This memo covers a search through 15 crystals that contain selenium for a band gap of 3.354 eV, with a tolerance of 0.100 eV. I run HSE03 calculations in the unnamed code on one candidate at a time. The geometries come from an earlier relaxation with PBE. The mean atomic mass is already known for every candidate and is listed below.

| candidate | mean atomic mass (u) |
|---|---|
| Cd2SeS (P3m1) | 84.0 |
| BaZnSeO (Pm) | 74.4 |
| ZnBe3Se3S (R3m) | 45.2 |
| Cd6TeSe4S (P3m1) | 95.8 |
| GaInCdSe4 (I-4) | 87.5 |
| Ba2ZnCdSe2O2 (Pm) | 80.3 |
| SrGeSe3 (R32) | 79.4 |
| AlCuSiSe4 (I-4) | 62.1 |
| BaCdSeO (Pm) | 86.2 |
| Hg6TeSe4S (P3m1) | 139.9 |
| WSe3 (P6/mmm) | 105.2 |
| Li2CdGeSe4 (I-42m) | 64.4 |
| ZnBe3TeSe2S (Cm) | 51.3 |
| Cd6TeSe2S3 (P31m) | 88.0 |
| Pb6TeSe4S (P-6m2) | 143.2 |

Earlier results for crystals that contain selenium show that those with a higher mean atomic mass mostly have a smaller band gap. This relation guides the choice among the candidates.

For SrGeSe3, the first candidate, I get 0.000 eV.

The value lies below the target, which points to a lower mean atomic mass. The next candidate is ZnBe3Se3S, with 45.2 u, and it yields 3.307 eV.

This crystal meets the criterion, so I stopped after two runs.